The search concerned Ba3TiAl2O8 (Cm): at which biaxial strain in the (001) plane would its minimum direct gap be 2.342 eV, within 0.005 eV? It was carried out with PBEsol in GPAW 26.7.0. No settings other than -1, -0.5, 0, +0.5 and +1 % could be used for the runs.

The value obtained in the first run, at 0 %, was 2.370 eV.

The value was too high. Since one run alone did not indicate the direction, a second one followed at −0.5 %, giving 2.344 eV. This lay within the tolerance of the target, and the search ended there after two runs.